The question was at which biaxial strain in the (001) plane the density of ZrPt3Si4 (Pm) reaches 10.18 g/cm³, within 0.02 g/cm³. We answered it with PBEsol calculations in VASP. The possible settings were -3, -1.5, 0, +1.5 and +3 %, and runs were restricted to these.

Starting at 0 %, we obtained 10.28 g/cm³.
Because stretching a crystal usually lowers its density and the last result was too high, the next setting followed directly: +3 %. Its run gave 10.10 g/cm³.
A linear estimate from the last two runs gave about +1.7 %. At +1.5 %, the nearest available setting, the result was 10.18 g/cm³.
That result met the target of 10.18 g/cm³, and no further runs were made.